# Finding the strain along [001] under uniaxial stress that gives CaGa4O7 (C2/c) its wanted band gap

The task: find the strain along [001] under uniaxial stress that gives CaGa4O7 (C2/c) a band gap of 4.147 eV, within 0.005 eV. We use HSE06@PBE in GPAW 26.7.0. Before these calculations, the crystal structures were relaxed with PBE. Only the settings -3, -2, -1 and 0 % are available for a run, and the search stays within them.

We start at 0 % and obtain 4.163 eV. The search starts at the end of the available range, but the value there is too high. As a result, every remaining candidate lies on one side, and −1 % comes next. It yields 4.137 eV. Between −1 % and 0 %, which sit next to each other among the settings, the result crosses 4.147 eV. Neither value lies within the tolerance, so the search ends without a match. −1 % gives the nearest result, 4.137 eV. Interpolating linearly, the target falls at about −0.6 %.